We search among 12 crystals that contain calcium for one with an effective hole mass of 1.232 mₑ within 0.050 mₑ, computing one candidate at a time with PBEsol in Quantum ESPRESSO.

The table below lists the band gap of each candidate from earlier calculations.

```
candidate                   band gap (eV)
CaZnCdSe3 (P3m1)                    0.899
SrCa2S3 (P-3m1)                     2.173
Ba2CaB2O6 (R-3m)                    4.311
CaZn2SeS2 (P3m1)                    1.574
Ca4SeS3 (Pm-3m)                     2.079
Ca2HfO4 (I4/mmm)                    3.522
CaZn2As2 (P-3m1)                    0.447
CsCaBr3 (cubic perovskite)          4.406
Ca2GeO4 (I4/mmm)                    3.252
Ca4SbPO (I4mm)                      1.072
CaZrAl2O6 (R32)                     3.747
Rb3Ca2Cl7 (I4/mmm)                  4.907
```

Earlier results indicate that, among crystals that contain calcium, the effective hole mass is mostly larger when the band gap is larger. We let this guide the search. We begin with Rb3Ca2Cl7 and find 2.107 mₑ. Too high. Next comes Ca2GeO4, with a smaller band gap of 3.252 eV. We obtain 1.224 mₑ. With 1.224 mₑ, Ca2GeO4 reaches the target of 1.232 mₑ. We stop after two runs.